The task is to find which of 14 crystals of space group P3m1 has a shear modulus of 68.0 GPa, within 4.0 GPa. The shear modulus is calculated for one candidate at a time, with PET-OMat-S in UPET. For reference, the table lists the mean nearest-neighbour distance of each candidate, taken from earlier calculations.

```
candidate	mean nearest-neighbour distance (Å)
ZrTiTaN3	2.19
NiPdGe	2.45
Al3Ga2InSb6	2.71
MnNiTeSe	2.62
NiRhBiAs	2.57
Hg4Se3S	2.67
GaB2Sb2As	2.27
Cu6Te2SeS3	2.34
Al4Ni3Cu2Ir	2.42
NbW3CN3	2.19
Co5Ni3SiGe3	2.36
Ga2InAs3	2.52
CaBe2CS	2.03
InB2N3	1.63
```

Earlier results for crystals of space group P3m1 show that those with a larger mean nearest-neighbour distance mostly have a lower shear modulus, and we use this to guide the choice of the next candidate.

We start with NiRhBiAs and obtain a shear modulus of 22.1 GPa.

The result is too low, so we pick GaB2Sb2As, which has a smaller mean nearest-neighbour distance of 2.27 Å. Its calculation gives 34.7 GPa.

Since the result is below the target, we turn to a crystal with a smaller mean nearest-neighbour distance, namely CaBe2CS (2.03 Å). It gives 69.5 GPa.

The search is thus finished after three runs, since this crystal is the one we set out to find.